Using r2SCAN in VASP 6.6.1, we search for the pressure at which Ge2TeS (Cm) has a change in volume per atom of -15.138 %, to within 0.500 %. Calculations are available only at 2, 4, 6 and 8 GPa.

The calculation at 2 GPa, the starting point, gives -5.957 %.

The first run sat at the edge of the available settings and exceeded the target. The search therefore moved inward to 6 GPa, where the result was -12.901 %.

From the last two runs, a linear estimate puts the target at about 7.3 GPa. The closest available setting is 8 GPa, which gives -15.422 %.

The target of -15.138 % is thus met within the tolerance, and the search stops here.